Among 10 crystals of space group Cmcm that contain phosphorus, I looked for one with a minimum direct gap of 1.15 eV within 0.10 eV, calculating the minimum direct gap with PBEsol in VASP 6.6.1 for one candidate at a time. The volume per atom of every candidate is known from earlier calculations and is given in the following table.

```
candidate  volume per atom (Å³)
Na2CuP                     19.2
SrAgPO4                    13.9
K2AuP                      27.3
K2AgP                      27.4
BiPO4                      13.3
MgAgPO4                    11.1
NaPF4                      15.5
CaAgPO4                    12.7
CdAgPO4                    12.4
K2CuP                      25.4
```

The choice of candidates was guided by earlier results for crystals of space group Cmcm that contain phosphorus, in which a larger volume per atom was mostly accompanied by a smaller minimum direct gap.

I started the search with NaPF4, whose minimum direct gap came out as 3.75 eV. This is too high, so I turned to a crystal with a larger volume per atom: K2AuP, whose volume per atom is 27.3 Å³. It gave 0.83 eV. A straight line through the last two results puts the target at a volume per atom of about 26.0 Å³. Of the remaining candidates, K2CuP comes closest, at 25.4 Å³, and it gave 1.16 eV. This matches the target of 1.15 eV within the tolerance, so the search ended here after three runs.